At what pressure does the lattice parameter b of W3MoSe3S5 (Pm) reach 3.20 Å, within 0.01 Å? Calculations with rev-vdW-DF2 in VASP 6.6.1 answer this. The choice of settings is fixed. Calculations can be done at 0, 2, 4, 6 and 8 GPa, and at no other values.

We start at 4 GPa. The result is 3.18 Å. We know that pressure usually shortens the lattice parameters. The current value is too low. This points to 0 GPa as the next setting. The result is 3.22 Å. Next comes a linear estimate. The last two runs point to about 2.0 GPa. At 2 GPa, the closest setting, the result is 3.20 Å. That is close enough to 3.20 Å. The search stops after three runs.